# Searching crystals of three elements for a given Young's modulus

We search 15 crystals of three elements for a Young's modulus of 230.45 GPa, allowing 10.00 GPa. The candidates are calculated one after another with PET-OMat-S, using UPET.

Earlier calculations give the volume per atom of each candidate, as listed in the table below.

```
candidate	volume per atom (Å³)
YNiBi (half-Heusler)	22.753
CoNiSn8 (C222)	23.116
LaSc2N3 (P-3m1)	13.674
CoPt3Si8 (R-3m)	15.438
FeCoPt2 (Cmmm)	13.755
MgMn2Se3 (Cmcm)	20.539
ZrWN2 (P-3m1)	11.181
TaNbGa6 (Cmmm)	16.061
InBiTe2 (R-3m)	35.042
Hf3VCo4 (Im-3m)	14.946
ZnAl3Co12 (P4/mmm)	11.435
Si6SnC7 (R3m)	11.272
GdMgCo4 (F-43m)	14.454
RhRu3N (Pm-3m)	12.695
Co2RhRu2 (R3m)	12.783
```

Among crystals of three elements, a larger volume per atom mostly goes with a lower Young's modulus, according to earlier results. We use this to choose the next candidate.

For the first candidate, GdMgCo4, the calculation gives 89.65 GPa. To bring the value up, we pick a crystal whose volume per atom is smaller: ZrWN2, at 11.181 Å³. The result is 476.29 GPa. The linear estimate from the last two results is a volume per atom of about 13.262 Å³. Of the crystals left, LaSc2N3, at 13.674 Å³, is nearest, and it gives 247.58 GPa. A straight line through the last two results puts the target at a volume per atom of about 13.861 Å³. Among the remaining candidates, FeCoPt2 comes nearest, with 13.755 Å³, and gives 226.50 GPa. Its value matches the target of 230.45 GPa within the tolerance, and the search stops after four runs.